Our goal here: a volume per atom of 13.011 Å³ for NaLiTaNbO6 (C2), within 0.040 Å³, by choosing the right biaxial strain in the (100) plane. All runs are done with PBE in CP2K. You can pick from -2, 0, +1 and +2 %, and no other settings are possible for the runs.

The first setting is 0 %, which gives 13.402 Å³.

The result so far is too high. Since stretching a crystal usually gives it more volume, the next run uses -2 %, which gives 12.995 Å³.

This is within the tolerance of the target, so the search stops here.